## Which biaxial strain in the (001) plane gives NbVN2 (Pmm2) the wanted volume per atom

This search sought the biaxial strain in the (001) plane giving NbVN2 (Pmm2) a volume per atom of 10.25 Å³, within 0.02 Å³. All runs used PET-OMat-S with UPET. Runs were possible only at 0, +0.75, +1.5 and +2.25 %.

The search started at +0.75 %, which gave 10.03 Å³. The last value came out too low. As stretching a crystal usually gives it more volume, the appropriate side was clear, and +1.5 % produced 10.15 Å³. The last two results, joined by a straight line, pointed to about +2.12 %. The nearest setting was +2.25 %, which gave 10.26 Å³. This was close enough to 10.25 Å³ to end the search. In total it took three runs.